# Search over the thickness of a film with (110) faces for a target band gap in CdO (zinc blende)

For CdO (zinc blende), the thickness of a film with (110) faces required for a band gap of 0.60 eV within 0.02 eV is located by successive PBEsol runs in GPAW. Calculations are available only at the following settings: 5.4, 7.2, 9 and 10.8 Å.

The search starts at 10.8 Å, giving 0.41 eV. An extreme setting was tried first. Its result was too low, which leaves only the settings on one side of it. Of these, 7.2 Å is run next and gives 0.60 eV. With this result inside the tolerance, the search concludes after two runs.